For MgAu (CsCl type), the pressure is sought at which the Fermi velocity equals 13.63 ×10⁵ m/s within a tolerance of 0.01 ×10⁵ m/s. The calculations use PBEsol in VASP. At settings other than 0, 5, 10 and 15 GPa, no runs could be done.

The calculation at 15 GPa serves as a starting point and gives 13.70 ×10⁵ m/s. The value from the first run is too high, and that run used the extreme setting. Accordingly, the search continues on the one remaining side with 5 GPa, which gives 13.54 ×10⁵ m/s. A linear estimate from the last two results places the target near 10.6 GPa. The run is made at 10 GPa, the closest available setting, and yields 13.63 ×10⁵ m/s. Since this value satisfies the tolerance, the search terminates after three runs.